Finding the share of As replaced by S at which SrCu4As2 (R-3m) has a given lattice parameter c

We want the lattice parameter c of SrCu4As2 (R-3m) to be 23.8491 Å, within 0.0050 Å. The question is which share of As replaced by S gives this. Calculations with PET-MAD-S 1.6 in UPET answer it. A calculation is possible at 0, 7.14, 12.5 and 25 %, but at no other setting.

First, a run at 0 %. This gives 23.7429 Å. The first run used a setting at one end of the range, and its value is too low. Only settings on one side remain. The next run uses 7.14 %. It gives 23.7784 Å.

A straight line through the last two runs reaches the target at about 21.4 %. The nearest setting available is 25 %. It gives 23.8494 Å. This value is close enough to the target of 23.8491 Å. The search stops here.